Finding the thickness of a film with (0001) faces that gives ZnSnO3 (R-3) a chosen electron affinity

Which thickness of a film with (0001) faces gives ZnSnO3 (R-3) an electron affinity of 4.334 eV? A deviation of up to 0.050 eV is accepted. The electron affinity is calculated with PBE in Quantum ESPRESSO. The choice of setting is limited to 4.8, 9.5, 14.3 and 19.1 Å.

Start at 14.3 Å. This gives 5.160 eV. This is too high. With a single run the direction is unknown, so we test 19.1 Å and get 5.277 eV. That step made the result worse. Going the other way, to 4.8 Å, gives 4.332 eV. This is within the tolerance. The search ends.